Calculations with PBE+D3(BJ) in Quantum ESPRESSO are made one candidate at a time to find which of 9 crystals of two elements has a density of 3.12 g/cm³, within 0.20 g/cm³. The mean atomic mass of each candidate is already known and is listed below.

```
candidate   structure  mean atomic mass (u)
BiSb         wurtzite                165.37
SnF4             P2/c                 38.94
LuN         rock salt                 94.49
BiS2             C2/m                 91.03
In2Te3           Imm2                122.49
LaIn3      Cu3Au type                120.84
BiSe        NiAs type                143.98
H2O            C222_1                  6.00
LiGa2          P6/mmm                 48.80
```

Earlier results for crystals of two elements show that a higher mean atomic mass mostly comes with a higher density. This trend guides the choice of candidates.

The first candidate is LiGa2, with a calculated density of 4.98 g/cm³. This is above the target, so the next candidate has a lower mean atomic mass: H2O, with a mean atomic mass of 6.00 u. It gives 1.17 g/cm³. Linear estimation from the last two results places the target near a mean atomic mass of 27.91 u. The closest remaining candidate is SnF4, at 38.94 u, which gives 4.35 g/cm³. Outcome of the screening: no match. Expected range of mean atomic mass, from the results and the search rule: 6.00 u to 38.94 u. Untried candidates in that range: none. Closest computed value: 4.35 g/cm³, for SnF4.